Here we search for the strain along [11-20] under uniaxial stress that gives CdS (wurtzite) a transverse strain of −0.754 %, with a tolerance of 0.070 %, by running PBE+D3(BJ) calculations in Quantum ESPRESSO 7.5. Runs are available at -2, -1, +1 and +2 % and at no other settings.

We start at −1 % and get 0.366 %.

The value so far is too high. We know that a crystal that is stretched in one direction usually shrinks across it, so the next setting to try is +2 %. It gives −0.770 %. This result is close enough to the target, so the search stops after two runs.